To find a crystal among 12 crystals that contain aluminium whose effective hole mass is 0.9 mₑ, within 0.1 mₑ, we run PBE calculations in Quantum ESPRESSO 7.5 for one candidate at a time.

Earlier calculations give the band gap for every candidate, as listed in the following table.

```
candidate           band gap (eV)
YAl5N6 (P3m1)               2.557
BaZrAl2O6 (P4/mmm)          1.713
YScAl2N4 (Pm)               2.302
Al2In3As2P3 (R3m)           0.495
AlIn2As2P (Imm2)            0.333
LuAlGaInO6 (Cm)             2.274
AlIn3B2N6 (P31m)            0.762
AlIn2BN4 (I-42m)            0.796
Al6As5P (Cm)                1.483
GaAlSb2 (Pmn2_1)            0.457
Al3Ga3In2N8 (Cm)            1.282
ScAlN2 (P-4m2)              2.183
```

For crystals that contain aluminium, a larger band gap mostly goes with a larger effective hole mass, as earlier results show. We use this to choose among the candidates.

For AlIn2BN4, the first candidate, the result is 0.3 mₑ.

Being below the target, this points to a larger band gap, so we try Al6As5P at 1.483 eV. It yields 0.2 mₑ.

Against expectation, Al6As5P moved away from the target, a reminder that the band gap is only a rough guide. Being below the target, this points to a larger band gap, so we try ScAlN2 at 2.183 eV. It yields 2.0 mₑ.

The last two results, taken along a straight line, point to a band gap of about 1.755 eV. Among those left, BaZrAl2O6 with 1.713 eV is nearest, and it gives 0.8 mₑ.

This is the crystal that was sought, so the search ends here.